The question here is which of 11 crystals that contain germanium has a minimum direct gap of 4.0 eV, within 0.1 eV. We calculate the minimum direct gap one candidate at a time, with LDA in CP2K. We started from structures that had been relaxed with PBEsol. The following table gives the mean atomic mass of each candidate, known before the search starts.

| candidate | structure | mean atomic mass (u) |
|---|---|---|
| Ge2SiN4 | P2_1/m | 32.8 |
| Ge2SnN4 | Imma | 45.7 |
| CaTi2GeO6 | Fm-3m | 30.4 |
| Ge2SnTe2Se | P1 | 99.7 |
| Mg2GeS2O2 | Cm | 31.1 |
| SiGeN2O | Cc | 28.9 |
| SiGe3O8 | C2 | 31.2 |
| Sc2SiGeO7 | Cm | 27.5 |
| SiGe | C2/m | 50.4 |
| CrAg6GeS8 | Pm | 64.3 |
| Si2GeSn3N8 | Imm2 | 42.6 |

The search draws on a trend seen in earlier results for crystals that contain germanium: a higher mean atomic mass mostly comes with a smaller minimum direct gap. Our first calculation is for Sc2SiGeO7, with a result of 4.5 eV. That is too high, so we move to a crystal with a higher mean atomic mass: Ge2SiN4, at 32.8 u. It gives 3.2 eV. Drawing a straight line through the two latest results, we expect the target near a mean atomic mass of 29.5 u. The closest remaining candidate is SiGeN2O (28.9 u), which gives 4.0 eV. The result lies within the tolerance, which makes this crystal the answer.